# Which of the crystals that contain iron has the volume per atom we need

My goal was to find, among 14 crystals that contain iron, one whose volume per atom comes to 18.47 Å³ within 0.50 Å³. I ran PBE calculations in VASP for one candidate at a time.

These are the candidates, each with its known mean atomic mass:

| candidate | structure | mean atomic mass (u) |
|---|---|---|
| FeNi4GeO8 | F-43m | 35.1 |
| Lu2Fe2CoSi5 | Ibam | 66.1 |
| FeNi2Pt | P3m1 | 92.1 |
| ErFe2Si3 | I4/mmm | 60.5 |
| FeNiGe2O6 | R-3 | 35.6 |
| Tb2Zn8Fe | P4/mmm | 81.5 |
| ZnFe9Au2 | Pmmm | 80.2 |
| CaIn3FeGe | Cmcm | 85.5 |
| KFeS2 | C2/c | 39.8 |
| Li3FeNi3O8 | R-3m | 25.4 |
| Al7Fe6Au13 | R-3 | 118.6 |
| Cr8Fe3Si2Ge3 | Pm-3m | 53.6 |
| Al8Fe3Co2 | I-43m | 38.6 |
| Ho3Al2Fe6 | Im-3m | 80.3 |

I chose with one rule in mind: for crystals that contain iron, earlier results show the mean atomic mass and the volume per atom mostly rise together, so a higher mean atomic mass points to a larger volume per atom. First up was Li3FeNi3O8, at 9.14 Å³. As the last result was too low, the search moved to a higher mean atomic mass and took Tb2Zn8Fe (81.5 u), giving 18.70 Å³. That makes this the crystal I was after, matching 18.47 Å³ closely enough.